Finding the biaxial strain in the (0001) plane that gives KSn4P3O12 (R3c) a desired minimum direct gap

To find out which biaxial strain in the (0001) plane gives KSn4P3O12 (R3c) a minimum direct gap of 4.014 eV, within 0.009 eV, we carry out a series of revTPSS calculations in VASP 6.6.1. All structures were first relaxed with PBE and then used as they were. Calculations are available only at the following settings: -2.4, -1.2, 0 and +1.2 %.

The first run, at -1.2 %, gives 3.902 eV. That falls short of the target. To learn which direction helps, we make a second run at +1.2 %, which gives 4.009 eV. Since this agrees with 4.014 eV within the tolerance, the search is complete after two runs.